Goal: among 10 crystals that contain antimony, find one with a band gap of 0.49 eV, within 0.02 eV. Band gap is calculated one candidate at a time with r2SCAN+rVV10 in the unnamed plane-wave code.

Mean atomic mass is already known for all candidates:

```
candidate             mean atomic mass (u)
InSb (Fm-3m)                        118.29
Ge2Sb2Te5 (Cm)                      114.09
GaSb (zinc blende)                   95.74
BaPtSb (P-6m2)                      151.39
Sb2O3 (Fd-3m)                        58.30
Sb2Te3 (tetradymite)                125.26
CoSb3 (skutterudite)                106.05
GeSb4Te7 (P-3m1)                    121.07
CoSb (NiAs type)                     90.35
AgSbTe2 (R-3m)                      121.21
```

Among crystals that contain antimony, earlier results link a higher mean atomic mass to a smaller band gap in most cases. The search uses this to pick the next candidate.

The first crystal calculated is InSb, with a band gap of 0.00 eV.

Result too low. Next candidate CoSb3, mean atomic mass 106.05 u, lower than before. Result 0.48 eV.

This crystal is the one the search was looking for.